This search fixes the biaxial strain in the (001) plane for which NiSi3P4 (I-42m) reaches a volume per atom of 17.79 Å³, give or take 0.03 Å³. Calculations: r2SCAN, GPAW 26.7.0. The only settings we can calculate are -1, 0, +1 and +2 %.

Starting point 0 %. Result: 17.40 Å³.

The current value is too low. Because stretching a crystal usually gives it more volume, the search continues with +2 % and gets 17.78 Å³.

That lies close enough to 17.79 Å³, and the search ends after two runs.